## Adjusting biaxial strain in the (0001) plane to reach a target density in Si4SnC5 (R3m)

To find the biaxial strain in the (0001) plane at which Si4SnC5 (R3m) has a density of 4.107 g/cm³ within 0.006 g/cm³, runs at several settings are calculated with SevenNet-l3i5 in SevenNet 0.13.0. Calculations are available only at -1, -0.5, 0, +0.5 and +1 %.

The first run, at 0 %, gives 4.174 g/cm³.

The value found up to this point is too high. Stretching a crystal usually lowers its density, so the search moves to +1 %, where the result is 4.110 g/cm³. The target is reached within the tolerance, and the search finishes here.